# Search over biaxial strain in the (0001) plane for a chosen band gap of Sn3N4 (P6_3/m)

The task is to find the biaxial strain in the (0001) plane at which the band gap of Sn3N4 (P6_3/m) reaches 0.655 eV, within 0.010 eV. Each run is an r2SCAN calculation in GPAW. Calculations can be performed at -3, -2, -1 and 0 % only.

The first run, at -3 %, gives 0.777 eV. With the first run at an end of the range and its value too high, only one direction is left to explore. The workflow continues with -2 %: 0.724 eV.

The last two runs define a straight line that meets the target at about -0.7 %. The nearest possible setting, -1 %, yields 0.651 eV. The result matches the target 0.655 eV within the tolerance, so no further runs are needed.